Out of 10 nitrogen interstitials in crystals that contain gallium, I wanted one whose defect formation energy came to -2.243 eV within 0.100 eV. I ran PBEsol calculations in the unnamed code, one candidate after another.

I started from the maximum shift of a host atom values that earlier calculations had produced for the candidates:

\begin{tabular}{lrrr}
\hline
candidate & crystal structure & defect & max. shift of a host atom (Å) \\
\hline
AlGaPN & Pmn2\_1 & N interstitial, cell of 33 atoms & 0.522 \\
Al5GaAs3N3 & P3m1 & N interstitial, cell of 49 atoms & 0.426 \\
ScAl2GaN4 & Pm & N interstitial, cell of 33 atoms & 0.727 \\
BaGa6Ag & P4/mmm & N interstitial, cell of 33 atoms & 0.399 \\
Sc2GaIn2N5 & R3m & N interstitial, cell of 31 atoms & 0.607 \\
Ga3InN4 & P6\_3mc & N interstitial, cell of 49 atoms & 0.741 \\
ThGa & Pnma & N interstitial, cell of 33 atoms & 0.167 \\
ScGa5N6 & R3 & N interstitial, cell of 25 atoms & 0.587 \\
Al2GaInN4 & P-42m & N interstitial, cell of 65 atoms & 0.759 \\
GaInN2 & P3m1 & N interstitial, cell of 37 atoms & 0.556 \\
\hline
\end{tabular}

Among nitrogen interstitials in crystals that contain gallium, earlier results showed maximum shift of a host atom and defect formation energy mostly rising together: a larger maximum shift of a host atom usually meant a higher defect formation energy. This guided the choice.

The search began with the N interstitial in Sc2GaIn2N5, for which I got 2.833 eV.

That was too high, so I took a crystal with a smaller maximum shift of a host atom next: the N interstitial in ThGa, with a maximum shift of a host atom of 0.167 Å. It gave -2.289 eV.

With this crystal inside the tolerance, the search was complete after two runs.